### Selection of a crystal with a target density from crystals of two elements

Calculations with PBE in VASP were performed for one candidate at a time, in order to identify among 14 crystals of two elements one whose density is 6.40 g/cm³, within 0.50 g/cm³.

Known values of mean atomic mass for the candidates are given in the table.

| candidate | structure | mean atomic mass (u) |
|---|---|---|
| GeAs | P4/mmm | 74 |
| In2O3 | R3m | 56 |
| TiO2 | R32 | 27 |
| MgS | zinc blende | 28 |
| Ag3Sb | Cu3Au type | 111 |
| LiNi | CsCl type | 33 |
| Ge5C | P-62m | 63 |
| Al2Ga | I4/mmm | 41 |
| Fe7Co | Cmmm | 56 |
| ZnAu | CsCl type | 131 |
| Cu2Ir | CdI2 type | 106 |
| CoCu | P3m1 | 61 |
| Co3Ag | Cu3Au type | 71 |
| PtAs2 | CdI2 type | 115 |

For crystals of two elements, earlier results indicate that the density is mostly higher where the mean atomic mass is higher. This was taken into account when the candidates were chosen. First, LiNi was calculated, yielding a density of 4.85 g/cm³. As the value fell short of the target, Al2Ga, whose mean atomic mass is higher at 41 u, was calculated next and gave 4.02 g/cm³. For Al2Ga, the value departed from the target, showing that the mean atomic mass is not all that matters. The search went on. As the value fell short of the target, Ge5C, whose mean atomic mass is higher at 63 u, was calculated next and gave 5.41 g/cm³. By a linear estimate from the two latest results, the target corresponds to a mean atomic mass of about 79 u. The closest remaining candidate, GeAs at 74 u, yielded 6.08 g/cm³. This crystal was therefore identified as the one sought, after four runs.